Runs with PBE in FLEUR determine at which strain along the line at right angles to a shortest lattice vector under uniaxial stress the minimum direct gap of InSe (single layer) comes to 1.464 eV, within 0.009 eV. The settings open to calculation are -1.6, -0.8, 0, +0.8 and +1.6 %, and no others.

First run at +1.6 %: 1.348 eV. Because the first run, at the end of the range, already came out too low, the search moves to the remaining side and continues with 0 %: 1.447 eV. The step moved toward the target but fell short. At −0.8 % the result is 1.494 eV. The search ends without a match. The results for −0.8 % and 0 %, which are neighbours, bracket 1.464 eV, yet both fall outside the tolerance. The closest is 0 % at 1.447 eV, and linear interpolation puts the target near −0.29 %.